This section describes a search among 14 crystals that contain tin for a formation energy of -1.9253 eV/atom (tolerance 0.1000 eV/atom). Candidates were calculated sequentially with MACE-MPA-0 in MACE.

The following table lists, for each candidate, the mean nearest-neighbour distance established in earlier calculations.

```
candidate             mean nearest-neighbour distance (Å)
TiSnPb2O6 (Amm2)                                    2.057
Sn2SeS (R-3m)                                       2.960
Ni3Cu2PdSn2 (Pn-3m)                                 2.631
SnPb2Se2S (Immm)                                    3.018
Be2Sn (antifluorite)                                2.481
Mg2HfSnO6 (I4/m)                                    2.095
Co3Au3Sn2 (Amm2)                                    2.617
CuSn4 (Ccce)                                        2.790
Sr2RuSnO6 (Fm-3m)                                   2.182
Na6CdSn2 (C2/m)                                     3.073
InSn (R-3m)                                         3.374
Ni3CuAg2Sn2 (Pm)                                    2.609
Al4SiSnO10 (Amm2)                                   1.840
MgSnS3 (Cm)                                         2.521
```

Previous results for crystals that contain tin show a general tendency for the formation energy to be higher when the mean nearest-neighbour distance is larger, and candidates were chosen with this in mind.

The calculation for Na6CdSn2, the first candidate, gives -0.1759 eV/atom.

As the result exceeds the target, we turned to Be2Sn, whose mean nearest-neighbour distance is smaller (2.481 Å). The calculated value is 0.5407 eV/atom.

That Be2Sn lies further from the target than expected shows that the mean nearest-neighbour distance is not all that matters. Being above the target, this result points to a smaller mean nearest-neighbour distance. Al4SiSnO10, with 1.840 Å, was therefore calculated next and gives -2.7885 eV/atom.

A straight line through the last two results puts the target at a mean nearest-neighbour distance of about 2.006 Å. Of the remaining candidates, TiSnPb2O6 comes closest (2.057 Å), and it gives -1.9861 eV/atom.

This is the crystal sought, identified after four runs.